The aim is to find the biaxial strain in the (110) plane at which the in-plane stress of BaSnO3 (cubic perovskite) reaches -7.841 GPa within 0.800 GPa. Each run uses rigid-ion Morse in LAMMPS 22 Jul 2025. Only the settings -2.4, -1.2, +1.2 and +2.4 % are available for calculation.

The first run, at +2.4 %, gives 6.814 GPa. The last result was too high. The relevant physical fact is that more stretching needs more tensile stress. Accordingly, +1.2 % was chosen next. This run gave 3.568 GPa. A straight line through the last two runs reaches the target at about -3.0 %. The nearest available setting is -2.4 %, which gives -8.214 GPa. This result matches the target of -7.841 GPa within the tolerance. The search ends here, after three runs.